## Search over biaxial strain in the (100) plane for a target in-plane stress of YB3O6 (Ibam)

This search looks for the biaxial strain in the (100) plane that gives YB3O6 (Ibam) an in-plane stress of -4.79 GPa ± 1.00 GPa. The runs are made with PBEsol in the unnamed code. The available settings are limited to -2.4, -1.2, +1.2 and +2.4 %.

The search begins at -2.4 %, which gives -10.88 GPa. So far the value is too low. It is known that more stretching needs more tensile stress. This points to -1.2 % as the next setting. The result is -5.12 GPa. This meets the target of -4.79 GPa. The search took two runs.